# Biaxial strain in the (001) plane required for a given mean nearest-neighbour distance of ZrHf2Ti3N6 (Cm)

At what biaxial strain in the (001) plane does ZrHf2Ti3N6 (Cm) have a mean nearest-neighbour distance of 2.145 Å, within 0.002 Å? Calculations with MACE-MPA-0 in MACE answer this. The data cover the settings -2, -1, 0, +1 and +2 % and no others.

The first run, at 0 %, gives 2.135 Å. At this point the value is too low. From physics, stretching a crystal usually moves its atoms apart, so +1 % comes next, with a result of 2.145 Å. With that, the result lies within the tolerance, and the search stops after two runs.